Finding the biaxial strain in its plane that gives B2SbN (single layer) the mean nearest-neighbour distance we want

We now use VASP 6.6.1 and LAK to find out at what biaxial strain in its plane the mean nearest-neighbour distance of B2SbN (single layer) comes to 1.6689 Å, allowing a tolerance of 0.0006 Å. Runs are possible at 0, +0.75, +1.5 and +2.25 %, and at no other settings in between or beyond these.

At 0 %, the first run comes out at 1.6615 Å.

At the moment the value is too low. It helps to recall that stretching a crystal usually moves its atoms apart. Following this, we choose +0.75 %, and the result is 1.6650 Å.

Fitting a straight line to the last two runs puts the target at about +1.59 %. Running at the nearest available setting, +1.5 %, we obtain 1.6687 Å.

That is close enough to the target of 1.6689 Å, and we can stop.